The question is which pressure brings the minimum optical phonon frequency of Si2N2O (Cmc2_1) to 208.9 cm⁻¹, within 0.6 cm⁻¹. Calculations with LDA in SIESTA answer it. Runs are possible only at 0, 4, 8 and 16 GPa.

First setting: 0 GPa. Result: 199.8 cm⁻¹.

The first setting lay at the edge of the range. The resulting value was too low. The search could only continue in one direction. It continued with 4 GPa. The value there is 209.0 cm⁻¹.

The result lies within the tolerance. No further runs are needed.

An interpolation between the runs places an exact 208.9 cm⁻¹ at about 3.96 GPa.